Calculations with SevenNet-l3i5 in SevenNet 0.13.0 are used to identify the strain along [010] under uniaxial stress that brings the volume per atom of Fe4O3F5 (Amm2) to 11.632 Å³, within 0.010 Å³. Calculations can be performed only at the following settings: -2.25, -1.5, -0.75 and 0 %.

A first calculation is carried out at 0 % and returns 11.837 Å³. The result so far is too high. The relation that stretching a crystal usually gives it more volume determines the side on which the search continues, and the calculation at −0.75 % yields 11.775 Å³. The last two runs, joined by a straight line, indicate the target at roughly −2.48 %. The closest setting that can be used is −2.25 %, where the result is 11.630 Å³. With this result the target of 11.632 Å³ is met within the tolerance, and the search is complete.